The question was at which pressure the volume per atom of Al2Ga2P3N (R3m) reached 17.5 Å³, within 0.1 Å³. We answered it with MACE-MPA-0 calculations in MACE 0.3.16. We could run the calculations at 0, 1.5, 3 and 6 GPa and at no other settings.

We started at 0 GPa. The result was 18.6 Å³. We had a value that was too high. The physics was clear: pressure lowers the volume per atom. So 1.5 GPa came next. Its result was 18.3 Å³. A straight line through the last two runs reached the target at about 5.5 GPa. The nearest available setting was 6 GPa. It gave 17.5 Å³. That fell within the tolerance. No further run was needed.